Among 9 crystals that contain niobium, I searched for one with a formation energy within 0.0900 eV/atom of -0.3815 eV/atom, calculating the candidates one at a time with PBE in VASP 6.6.1.

I start from the mean nearest-neighbour distances obtained in earlier calculations, which the table below gives for each candidate.

```
candidate     structure  mean nearest-neighbour distance (Å)
Hf3Nb2N5           R-3m                                 2.24
K3NbAg6P2S12       I222                                 2.39
Hf2NbMoN4         I-4m2                                 2.21
TaNbCN              P-6                                 2.11
Nb4AlC3        P6_3/mmc                                 2.28
Ca2ScNbO6          I4/m                                 2.09
Nb2WMo             Pmm2                                 2.77
Ti2NbVO8           Immm                                 1.98
Zr2Nb3C2N3         I4mm                                 2.22
```

I relied on a trend seen in earlier results for crystals that contain niobium: where the mean nearest-neighbour distance is larger, the formation energy is mostly higher as well.

My first calculation was for Ca2ScNbO6. The result is -3.1159 eV/atom.

Too low, so I looked for a larger mean nearest-neighbour distance and took Nb2WMo (2.77 Å). The result is -0.0715 eV/atom.

Too high, so I looked for a smaller mean nearest-neighbour distance and took K3NbAg6P2S12 (2.39 Å). The result is -0.5559 eV/atom.

Outcome of the search: no crystal found. Judging from the results and the rule I followed, the mean nearest-neighbour distance of the wanted crystal should lie between 2.39 Å and 2.77 Å, yet no remaining candidate has a value there. Closest result: K3NbAg6P2S12, -0.5559 eV/atom.